Target: a band gap of 6.607 eV, within 0.300 eV, among 11 crystals of space group R-3. Method: r2SCAN in GPAW, one candidate per run.

The table below summarises the volume per atom for each candidate, taken from earlier calculations.

```
candidate  volume per atom (Å³)
NaY2FeO6                   11.7
LiAsF6                     11.6
MgSnB2O6                    9.6
MnSnO3                     12.1
LuScB2S6                   20.0
CdHgC2S6                   20.5
CsAsF6                     16.9
Ge                         20.9
LiPF6                      10.7
Si                         18.2
TlSbO3                     18.2
```

The choice of candidates is guided by a trend seen in earlier results for crystals of space group R-3: where the volume per atom is larger, the band gap is mostly smaller. Starting with TlSbO3, the calculated band gap is 2.973 eV. Since the value is too low, the next crystal should have a smaller volume per atom. The choice is MnSnO3, at 12.1 Å³, and it yields 0.992 eV. With MnSnO3 the value moved away from the target, contrary to the rule of thumb. The volume per atom evidently does not decide everything, and the search goes on. Because the last result falls short of the target, LiPF6 is taken next for its smaller volume per atom of 10.7 Å³. Its result is 9.049 eV. A straight line through the last two results puts the target at a volume per atom of about 11.1 Å³. Of the remaining candidates, LiAsF6 comes nearest (11.6 Å³), and it gives 6.440 eV. That is within the tolerance, so this is the crystal the search was meant to find.